Search over biaxial strain in the (0001) plane for a target strain normal to the plane of Hf (hcp)

The question addressed was at what biaxial strain in the (0001) plane the strain normal to the plane of Hf (hcp) would be 0.65 %, with a tolerance of 0.10 %. It was answered by a series of PBEsol calculations in the unnamed plane-wave code. The calculations were restricted to -2, -1, +1 and +2 %, and no other settings were available.

A first calculation was carried out at +1 % and gave -0.68 %. The current value was too low, and because a crystal that is stretched in a plane usually gets thinner across it, the search turned to the side this implied. At -1 % the result was 0.70 %.

As this was within the tolerance, the search stopped at that point. Interpolation between the runs indicated that exactly 0.65 % would be reached at about -0.93 %.